## Searching among crystals of space group R3m that contain tellurium for a crystal with a target shear modulus

Target: a shear modulus of 17.4 GPa, within 0.8 GPa, among 10 crystals of space group R3m that contain tellurium. Method: Stillinger-Weber in LAMMPS 22 Jul 2025, one candidate per run. For each candidate, the table lists the mean nearest-neighbour distance obtained in earlier calculations.

```
candidate   mean nearest-neighbour distance (Å)
Cd5Te4Se                                  2.744
Zn4CdTeS4                                 2.398
Hg5Te4Se                                  2.745
Zn2TeS                                    2.440
HgZnTe2                                   2.678
Zn3CdTeSe3                                2.517
ZnHg6Te6Se                                2.732
ZnCd4Te5                                  2.749
Zn5Te4Se                                  2.581
Cd3HgTe3S                                 2.656
```

The choice of candidates is guided by a trend seen in earlier results for crystals of space group R3m that contain tellurium: where the mean nearest-neighbour distance is larger, the shear modulus is mostly lower. Starting with Hg5Te4Se, the calculated shear modulus is 15.1 GPa. Because the last result falls short of the target, ZnHg6Te6Se is taken next for its smaller mean nearest-neighbour distance of 2.732 Å. Its result is 16.0 GPa. Since the value is too low, the next crystal should have a smaller mean nearest-neighbour distance. The choice is HgZnTe2, at 2.678 Å, and it yields 17.1 GPa. That is within the tolerance, so this is the crystal the search was meant to find.